The aim here is to find the share of Al replaced by In at which the density of Al2HgTe4 (I-4) reaches 5.6 g/cm³, within 0.1 g/cm³. The calculations use MACE-MPA-0+D3(BJ) in MACE. Only the settings 0, 25, 50, 75 and 100 % were available for the calculations.

Starting with 100 %, we get 6.4 g/cm³. Because the starting setting was already at the edge of the range, a result that is too high leaves the search with only one direction to move in. Trying 75 % next gives 6.2 g/cm³.

The last step went the right way but not far enough, so we go further, to 50 %. It gives 6.1 g/cm³. The direction was right, the step too small. At 0 %, further on, the result is 5.6 g/cm³. Since the result now agrees with the target within the tolerance, no further runs are needed.